AlBN2 (P-4m2): finding the biaxial strain in the (001) plane for a given band gap

We seek the biaxial strain in the (001) plane at which AlBN2 (P-4m2) has a band gap of 3.702 eV (tolerance 0.006 eV). The band gap is calculated with r2SCAN, using VASP. The crystal structures had previously been relaxed with PBEsol. The runs are restricted to -1.5, -1, -0.5 and 0 %, and no other settings are available.

Run 1 at 0 %: 3.613 eV.

Since the first run was already at an end of the range and came out too low, all remaining settings lie on one side. -0.5 % is next and gives 3.655 eV.

Linearly, the target would lie at about -1.06 %. The closest setting available is -1 %. It gives 3.698 eV.

This falls within the tolerance, which ends the search.